# Which share of Ta replaced by V gives TaN (WC type) the mean nearest-neighbour distance we want

You want to know what share of Ta replaced by V brings the mean nearest-neighbour distance of TaN (WC type) to 2.128 Å, give or take 0.010 Å. I find out with r2SCAN in the unnamed plane-wave code. The available runs cover 0, 33.3, 66.7 and 100 %, with nothing in between.

Starting at 33.3 %, I get a value of 2.166 Å. The value is too high. With only one run I cannot tell the direction, so I try 100 % next and get 2.053 Å. The linear estimate from the last two runs puts the target at about 56 %. At 66.7 %, the closest setting I can use, the value is 2.100 Å. Although 2.128 Å falls between the results for the neighbouring settings 33.3 % and 66.7 %, neither of them comes within the tolerance, so the search ends without a match. Of the two, 66.7 % comes closest with 2.100 Å, and interpolating linearly between them puts the target near 53 %.